**Phosphorus-doped crystals: selection by substitution energy**

Target: substitution energy of 0.9 eV, tolerance 0.2 eV, among 10 phosphorus-doped crystals. Substitution energy is computed per candidate, using PBEsol in VASP.

Earlier calculations supply change in volume per atom for all candidates, listed below.

```
candidate	crystal structure	defect	change in volume (%)
Si5GeSn2	R3m	P-doped, cell of 32 atoms	-0.354
Na3AsSe3	P2_13	P-doped, cell of 28 atoms	-0.100
ZnCdSe2	P6_3mc	P-doped, −1.5% biaxial strain in the (0001) plane, cell of 32 atoms	-0.183
SbAsTe2S	R3m	P-doped, cell of 35 atoms	-0.284
PbS	rock salt	P-doped, cell of 32 atoms	-0.781
Ge	diamond	P-doped, cell of 32 atoms	0.034
Si3GeO8	Cmmm	P-doped, cell of 24 atoms	8.424
HfTa2C3	I4/mmm	P-doped, cell of 30 atoms	2.901
SnO2	rutile	P-doped, +2% biaxial strain in the (001) plane, cell of 24 atoms	2.946
Li2MgSi	P-43m	P-doped, cell of 32 atoms	-0.362
```

For phosphorus-doped crystals, a larger change in volume per atom has mostly gone with a higher substitution energy in earlier results. That trend steers the selection.

Run 1, P-doped Si5GeSn2: 0.3 eV. This lies below the target. A crystal with a larger change in volume per atom is tried next: P-doped Ge, at 0.034 %. The result is 0.6 eV. The result is below target, so P-doped SnO2, with a larger change in volume per atom of 2.946 %, is next. It gives 6.1 eV. Result too high. Next candidate P-doped HfTa2C3, change in volume per atom 2.901 %, smaller than before. Result 1.8 eV. Search closed without a match. From the results so far and the selection rule, the wanted crystal should have a change in volume per atom between 0.034 % and 2.901 %, but none of the untried candidates falls in that range. Closest result: 0.6 eV for P-doped Ge.